Matching the lattice parameter a of ZnSiN2 (P3m1) to a target through the pressure

Question: which pressure gives ZnSiN2 (P3m1) a lattice parameter a of 3.017 Å, to within 0.002 Å? Runs with SIESTA 5.4.2 at the AM05 level settle it. The calculations are limited to 0, 1.5, 3, 4.5 and 6 GPa.

The run at 0 GPa comes first and gives 3.048 Å. Because pressure usually shortens the lattice parameters, a result that is too high points to 1.5 GPa. That run gives 3.040 Å.

A linear estimate from the last two runs puts the target at about 5.8 GPa, so we run the closest setting, 6 GPa, and get 3.016 Å. That matches 3.017 Å within tolerance, so the search stops here, after three runs.

The full sequence of runs is given below.

| pressure (GPa) | a (Å) |
|---|---|
| 0 | 3.048 |
| 1.5 | 3.040 |
| 6 | 3.016 |